## Screening crystals that contain germanium for a set value of band gap

The goal is a crystal with a band gap of 4.32 eV, within 0.20 eV, from among 11 crystals that contain germanium. Each candidate is computed separately using WC in SIESTA. Prior to the calculations, each structure was relaxed using r2SCAN.

The mean atomic mass of each candidate is already known and is listed below.

```
candidate	structure	mean atomic mass (u)
HfSi4GeN8	Pm	33.97
Na2GeO3	Cmc2_1	27.77
NbWGe4	C2/m	94.54
Ge3Sn9O16	C222	55.08
BaGeH2O4	I-42d	34.50
CaGeH2O4	I-42d	22.34
Ni8SiGe3	Pmm2	59.63
Co8SiGe3	P-6m2	59.79
GeSn4Te4Se	R3m	113.68
HfAl4Si2GeO14	Cm	29.05
Si7Ge	Pm	33.65
```

In earlier results for crystals that contain germanium, the mean atomic mass and the band gap mostly move in opposite directions: a higher mean atomic mass comes with a smaller band gap. The search uses this.

The search starts with GeSn4Te4Se, which gives 0.36 eV. A value below the target calls for a lower mean atomic mass. The choice is Ge3Sn9O16, whose mean atomic mass is 55.08 u, and its result is 1.31 eV. To raise the value, a candidate with a lower mean atomic mass is taken: CaGeH2O4, at 22.34 u. The result is 4.31 eV. The search is complete. This crystal is the one that was looked for.